Target for ScInO3 (R3c): a strain normal to the plane of 1.177 %, within 0.200 %. I change the biaxial strain in the (0001) plane and calculate each setting with PBEsol in VASP 6.6.1. My runs have to be done at one of -2, -1, +1 and +2 %.

The first run, at +1 %, gives -1.020 %. The current value is too low, and a crystal that is stretched in a plane usually gets thinner across it. That points me to -1 %, which came out at 1.058 %. Close enough to 1.177 %. Search done.